**Selection among crystals that contain tellurium by effective electron mass**

The aim is to find, among 12 crystals that contain tellurium, a crystal whose effective electron mass equals 0.19 mₑ to within 0.01 mₑ. Candidates are evaluated successively by LDA calculations with PySCF. The geometries used here were obtained from an earlier relaxation with PBE+D3(BJ).

Earlier calculations provide the minimum direct gap for every candidate, as summarised in the following table.

| candidate | structure | minimum direct gap (eV) |
|---|---|---|
| BiTeCl | P6_3mc | 1.05 |
| CdPbTeSe | R3m | 0.92 |
| BiSbTe2S | R3m | 0.47 |
| Hf3TeS5 | R3 | 1.05 |
| MoTeSe | R3m | 1.33 |
| W2TeSe3 | P2_1/m | 0.98 |
| W2Mo2TeSe7 | P3m1 | 0.96 |
| Mo2TeSe3 | P3m1 | 1.15 |
| MoTeSe | P6_3mc | 1.32 |
| HgPbTeSe | R3m | 0.84 |
| Sb2TeSeS | R3m | 0.42 |
| Sb2Te3 | Pnma | 0.36 |

Among crystals that contain tellurium, previous calculations indicate that a larger minimum direct gap generally accompanies a larger effective electron mass, and the selection is made accordingly.

The first candidate is CdPbTeSe, with a calculated effective electron mass of 0.37 mₑ. The result being too high, the search proceeds to BiSbTe2S, whose minimum direct gap of 0.47 eV is smaller. It returns 0.37 mₑ. With the result too high, Sb2Te3 is selected for its smaller minimum direct gap (0.36 eV). Its calculated value is 0.20 mₑ. This identifies the crystal sought, and no further candidates need to be examined.